## Finding the biaxial strain in the (11-20) plane that gives SiO2 (P6_222) a chosen mean nearest-neighbour distance

Calculations with r2SCAN in VASP are used to find out at which biaxial strain in the (11-20) plane the mean nearest-neighbour distance of SiO2 (P6_222) equals 1.616 Å, within 0.001 Å. Only the following settings are available for runs: -2, -1, 0, +1 and +2 %.

Starting at 0 %, we find 1.609 Å. Because stretching a crystal usually moves its atoms apart, a result that is too low points toward +1 %. Running at +1 %, we obtain 1.612 Å. If the value changes linearly, the target lies at about +2.3 %. So we take +2 %, the nearest setting, and find 1.616 Å. We have reached the target of 1.616 Å within the tolerance, which ends the search.

For reference, all runs are collected in the following table in the order they were made.

```
strain (%)  mean nearest-neighbour distance (Å)
0                                         1.609
1                                         1.612
2                                         1.616
```